The strain along [001] under uniaxial stress at which the density of PtMo (Pmma) reaches 15.94 g/cm³, within 0.01 g/cm³, is sought here by calculations with PET-MAD-S 1.6 in UPET. The settings considered here are restricted to -1, -0.5, 0, +0.5 and +1 %.

Starting at 0 %, the calculation gives 15.99 g/cm³. It is known that stretching a crystal usually lowers its density. With the current value too high, the calculation was therefore repeated at +0.5 %, which yielded 15.94 g/cm³. With this value, the target of 15.94 g/cm³ is met within the tolerance, so the search was ended after two runs.